Which share of La replaced by Y gives La2TaNbO8 (C2) a mean nearest-neighbour distance of 1.9652 Å, within 0.0010 Å? To find out, we ran PBEsol calculations in Quantum ESPRESSO 7.5 at several settings. We were able to run the calculations at 0, 25, 50, 75 and 100 %, and at no other settings.

Starting at 75 %, we obtain 1.9581 Å.

That result is too low. To see which direction raises it, a second run is made at 100 %, giving 1.9536 Å.

Drawing a straight line through the two most recent points gives roughly 36 % for the target. The closest setting we can use is 25 %, and it yields 1.9694 Å.

From a straight line through the latest two values, the target falls at roughly 45 %. Running the nearest setting, 50 %, gives 1.9648 Å.

This lies within the tolerance, which completes the search.